**Exercise: choosing from crystals that contain silicon by minimum direct gap**

The target was a minimum direct gap of 7.377 eV, with a tolerance of 0.300 eV, and the candidates were 12 crystals that contain silicon. Each run used mBJ in VASP 6.6.1 and covered a single candidate. All crystal structures had been relaxed beforehand with PBEsol.

Before any runs were made, the mean atomic mass of every candidate was available, and the table listed it.

\begin{tabular}{lr}
\hline
candidate & mean atomic mass (u) \\
\hline
Ru2SiGe (P2\_1) & 76 \\
SiGePb2O8 (P3) & 54 \\
SiGe2SnO8 (Immm) & 35 \\
Si2Ge (P3m1) & 43 \\
HfSi2GeO8 (Imm2) & 36 \\
Si9Sn (Imm2) & 37 \\
Y2HfSiO7 (Cm) & 45 \\
SiP2O7 (P6\_3/m) & 20 \\
SrLi2SiO4 (P3\_121) & 24 \\
Si9Ge (Imm2) & 33 \\
SiO2 (C2/c) & 20 \\
Hf5SiN8 (R-3m) & 74 \\
\hline
\end{tabular}

The choice was guided by earlier results for crystals that contain silicon: among them, a higher mean atomic mass mostly came with a smaller minimum direct gap.

Starting with HfSi2GeO8, we found a minimum direct gap of 4.489 eV.

The last value fell short of the target, so SiP2O7, with its lower mean atomic mass of 20 u, was calculated next, giving 8.002 eV.

From the last two results, a linear estimate gave a mean atomic mass of about 23 u. Of those not yet calculated, SrLi2SiO4 was nearest at 24 u. It gave 7.385 eV.

This crystal met the target within the tolerance, and the search ended after three runs.